Tuning the volume per atom of YAl3Ni (Pnma) through the strain along [010] under uniaxial stress

At which strain along [010] under uniaxial stress does the volume per atom of YAl3Ni (Pnma) reach 17.237 Å³, within 0.010 Å³? Calculations with PET-OMAD-S in UPET 0.3.1 are used to find out. Only the settings -0.75, 0, +0.75 and +1.5 % can be computed.

Run one is made at +0.75 % and gives 17.162 Å³. The current result is too low, and stretching a crystal usually gives it more volume. This points to +1.5 % as the next setting. The run there gives 17.230 Å³. With the target at 17.237 Å³, the result falls within the tolerance. The search therefore stops.